For HfTa2Si6 (C222), the volume per atom should come to 15.38 Å³, within 0.03 Å³, and the task is to find the biaxial strain in the (010) plane that does this. Calculations are made with PET-OMat-S in UPET. For reference, the settings that can be run are 0, +0.8, +1.6 and +2.4 %. Values in between cannot be computed directly.

The first run, at 0 %, gives 15.18 Å³.

So far the result is too low. It is known that stretching a crystal usually gives it more volume. That points to +0.8 % as the next setting, and it gives 15.37 Å³.

This meets the target of 15.38 Å³ within the tolerance, which ends the search.